**Screening crystals of three elements for a target minimum direct gap**

The task is to find, among 11 crystals of three elements, a crystal whose minimum direct gap is 1.10 eV to within 0.10 eV. Each candidate is calculated separately using VASP with r2SCAN.

The table below gives the mean nearest-neighbour distance of each candidate, as known from earlier calculations.

```
candidate,mean nearest-neighbour distance (Å)
Sc3AlN4 (Cmmm),2.18
Pb8TeSe7 (C2/m),3.09
NaScF4 (P-6),2.17
GaB3P4 (Cm),2.01
ZnCdTe2 (I-42d),2.70
AlInO3 (P6_3/mmc),1.94
MgZn3O4 (Pmm2),1.97
AlGa5Sb6 (P3m1),2.66
Al5InP6 (C222),2.38
SrMg2O3 (Immm),2.12
InTlTe2 (I4/mcm),3.03
```

For crystals of three elements, the minimum direct gap is mostly smaller where the mean nearest-neighbour distance is larger, according to earlier results. This guided my choice.

Starting with NaScF4, I get 6.68 eV for the minimum direct gap. Above target, so the next candidate is InTlTe2, with a larger mean nearest-neighbour distance of 3.03 Å. It gives 1.09 eV. With this result, I have found the crystal I was looking for, after two runs.